### Searching point defects in crystals that contain sulfur for a wanted change in volume per atom

We looked for a crystal with a change in volume per atom of 7.87 %, give or take 0.30 %, among 11 point defects in crystals that contain sulfur. Candidates were calculated one by one with r2SCAN+D3(BJ) in the unnamed plane-wave code.

Earlier calculations give the distance to the site's neighbours of each candidate, listed below.

| candidate | crystal structure | defect | mean distance to neighbours (Å) |
|---|---|---|---|
| NbSeS | Pm | 25% Bi | 2.798 |
| MoTeS | R3m | 8.33% As | 2.536 |
| In2SeS | P6_3mc | P-doped, cell of 32 atoms | 2.508 |
| SnS2 | R-3m | Ir-doped, cell of 36 atoms | 2.386 |
| TaS2 | P6_3/mmc | Sb-doped, cell of 24 atoms | 2.876 |
| Mo4Te3S5 | P3m1 | V-doped, cell of 48 atoms | 2.662 |
| NbW2Se2S4 | Cm | Br-doped, cell of 27 atoms | 2.585 |
| Ta2WMoS8 | Cm | P-doped, cell of 24 atoms | 2.432 |
| NbSn2Se3S3 | P3m1 | As-doped, cell of 36 atoms | 2.574 |
| HfSnSe2S2 | P3m1 | Te-doped, cell of 24 atoms | 2.849 |
| WS2 | P6_3/mmc | Ba-doped, cell of 24 atoms | 2.728 |

Since earlier results for point defects in crystals that contain sulfur show a larger distance to the site's neighbours mostly going with a larger change in volume per atom, the search follows that pattern when choosing candidates.

The search begins with P-doped Ta2WMoS8, at 0.01 %.

The result is below the target, so the next candidate should have a larger distance to the site's neighbours. NbSeS with 25% Bi, with 2.798 Å, comes out at 8.42 %.

Going by a linear estimate through the last two results, the target needs a distance to the site's neighbours of about 2.774 Å. Next is Ba-doped WS2, closest at 2.728 Å, which gives 7.69 %.

This crystal is the one we were after, and the search ends.